We determine the biaxial strain in the (001) plane at which NbW2Mo (P2/m) has a Fermi velocity of 7.80 ×10⁵ m/s. The tolerance is 0.01 ×10⁵ m/s. Calculations use r2SCAN as implemented in VASP. Calculations are available only at -1, 0, +1 and +2 %.

At +2 %, the first calculation yields 7.77 ×10⁵ m/s. The opening run, at an extreme setting, returns too low a value. This leaves settings on one side only. With +1 %, the result is 7.80 ×10⁵ m/s. The search is complete after two runs, as this result lies within the tolerance.